Finding the pressure that gives NiAgAsBr (R3m) the wanted change in volume per atom

Our goal here: a change in volume per atom of -2.95 % for NiAgAsBr (R3m), within 0.30 %, by choosing the right pressure. All runs are done with MACE-MPA-0 in MACE 0.3.16. Runs can only be done at the following settings: 1.5, 3, 4.5 and 6 GPa.

We start at 3 GPa and get -5.15 %.

The value is below the target, but from a single run we cannot tell the direction. A second run at 4.5 GPa gives -7.17 %.

The linear estimate from the last two runs is about 1.4 GPa. At 1.5 GPa, the nearest available setting, we get -2.89 %.

This value is close enough to the target, and we stop after three runs.